Here the task is to tune the biaxial strain in the (10-10) plane until the mean nearest-neighbour distance of Al2Ga2In3P7 (R3m) is 2.433 Å, within 0.002 Å. The runs are done with PET-OMat-S in UPET. Keep in mind that runs exist for -1.2, 0, +1.2 and +2.4 % only.

The calculation at +2.4 % comes out at 2.446 Å. We move to 0 %, since the value so far is too high and stretching a crystal usually moves its atoms apart. This run gives 2.420 Å. Fitting a straight line through the last two runs gives about +1.2 % for the target. The next run is therefore at +1.2 %, the nearest available setting, and gives 2.432 Å. That is close enough to the target of 2.433 Å, and we stop after three runs.